### Dependence of the Young's modulus of SiGe (P-3m1) on biaxial strain in the (0001) plane

Aim: to find the biaxial strain in the (0001) plane at which the Young's modulus of SiGe (P-3m1) reaches 126.90 GPa, within 0.60 GPa. Method: PBEsol calculations in Quantum ESPRESSO. Calculations can be carried out at the following settings only: 0, +1, +2 and +3 %.

An initial run at 0 % returns 129.71 GPa. The first run used an end setting of the range and its result was too high, so only settings on one side remain. The next is +2 %, which gives 122.44 GPa. On a linear estimate the target lies at about +0.8 %. Of the settings available, +1 % is nearest. It gives 126.53 GPa. This meets the target of 126.90 GPa within the tolerance, and the search stops here.

Each of the runs described is set out in the table that follows, in the order performed.

| strain (%) | Young's modulus (GPa) |
|---|---|
| 0 | 129.71 |
| 2 | 122.44 |
| 1 | 126.53 |